PBE calculations in GPAW are run on 13 crystals of two elements, one at a time, until one shows a Debye temperature of 313.25 K within 10.00 K.

The volume per atom of every candidate is known from earlier calculations and listed below.

```
candidate	structure	volume per atom (Å³)
SiGe	P3m1	22.065
Li2Ag	P6/mmm	16.434
TlCl	rock salt	34.502
InSb	zinc blende	36.083
ReMo	CsCl type	15.371
Ga2S3	Cc	23.017
TiAs	P6_3/mmc	17.454
SrCl2	fluorite	29.166
VAg3	Cu3Au type	17.598
CuS	zinc blende	17.915
LaAl2	cubic Laves	22.564
FeSe	NiAs type	16.057
YMg	CsCl type	27.408
```

Earlier calculations on crystals of two elements show volumes per atom and Debye temperatures mostly moving in opposite directions: a larger volume per atom tends to come with a lower Debye temperature. The search relies on this.

1. For TiAs, the first candidate, the calculated Debye temperature is 447.80 K.
2. Since the value exceeds the target, we pick YMg, with a larger volume per atom of 27.408 Å³. Its result is 275.86 K.
3. By a linear estimate, the target corresponds to a volume per atom of about 25.243 Å³. The next candidate is Ga2S3, nearest at 23.017 Å³, which gives 286.20 K.
4. Since the value falls short of the target, we pick SiGe, with a smaller volume per atom of 22.065 Å³. Its result is 445.91 K.
5. The last result is above the target, so LaAl2 follows, whose volume per atom of 22.564 Å³ is larger. It yields 366.48 K.

The search is complete without a hit. Its guiding rule, applied to the results, places the volume per atom of the wanted crystal between 22.564 Å³ and 23.017 Å³. All untried candidates fall outside this window. The closest value, 286.20 K, was found for Ga2S3.